**Finding the share of S replaced by Te that gives NbW3Se4S4 (single layer) the formation energy we want**

At what share of S replaced by Te does the formation energy of NbW3Se4S4 (single layer) reach −0.7355 eV/atom, to within 0.0200 eV/atom? In this example we answer that question with SevenNet-l3i5 calculations in SevenNet 0.13.0. Only the following settings are available for the runs: 0, 25, 50, 75 and 100 %.

At 25 %, the first run comes out at −0.6528 eV/atom. This is above the target. To see which way to move, we need a second run, so we try 75 % and get −0.4803 eV/atom. If we draw a straight line through the last two results, it meets the target at roughly 1 %. We therefore run at 0 %, the closest available setting, and get −0.7491 eV/atom. The result is close enough to the target value of −0.7355 eV/atom, so no further runs are needed.